Using Quantum ESPRESSO 7.5 and PBEsol, we look for the share of N replaced by F at which the calculated lattice parameter a of TaWN2 (Pmm2) equals 2.8620 Å, allowing a deviation of 0.0040 Å. The set of possible settings is fixed: runs can be made at 0, 6.25, 12.5 and 25 %, but not at any other value.

The first calculation, at 12.5 %, yields 2.8865 Å. The value lies above the target. Since one run does not show the direction, we try 25 % next, which gives 2.9374 Å. Fitting a straight line through the last two runs, we expect the target at about 6.5 %, so the next run is at 6.25 %, the nearest possible setting. It gives 2.8784 Å. A linear estimate from the last two runs puts the target at roughly 1.0 %. The nearest setting available is 0 %, which gives 2.8634 Å. Since the value now falls within the tolerance, no further runs are needed, and the search finishes after four runs.